Let's find a crystal among 11 crystals that contain indium whose maximum zone-centre phonon frequency without LO shift is 747 cm⁻¹, within 20 cm⁻¹. We run UPET 0.3.1 with PET-OMAD-S on one candidate at a time.

Earlier calculations give us the volume per atom of every candidate, as listed here:

| candidate | structure | volume per atom (Å³) |
|---|---|---|
| In6PN5 | P3m1 | 16.9 |
| GaIn3SbN3 | Pm | 18.8 |
| Ga3In2P5 | Imm2 | 22.1 |
| In4SbP3 | I-42m | 27.4 |
| In5AsP4 | Cm | 25.9 |
| YAl2InAs4 | P4/mmm | 21.1 |
| GaInBi2 | P3m1 | 34.8 |
| In2B3As4N | R3m | 16.0 |
| In2B3As2P3 | R3m | 16.8 |
| AlGa2In3P6 | P31m | 22.8 |
| Ga2InSbAs2 | P3m1 | 26.5 |

We can use a trend from earlier results: among crystals that contain indium, when the volume per atom goes up, the maximum zone-centre phonon frequency without LO shift mostly goes down. So when the maximum zone-centre phonon frequency without LO shift should be lower, we pick a candidate whose volume per atom is larger.

We begin with In4SbP3. The calculation gives 319 cm⁻¹. With the value below the target, In6PN5 is tried next for its smaller volume per atom of 16.9 Å³. The result is 557 cm⁻¹. As the result falls short of the target, In2B3As4N, with a smaller volume per atom of 16.0 Å³, is calculated next and gives 947 cm⁻¹. Too high. In2B3As2P3, whose volume per atom is 16.8 Å³, is larger in volume per atom and gives 752 cm⁻¹. This result is close enough to 747 cm⁻¹, which makes it the crystal we were after.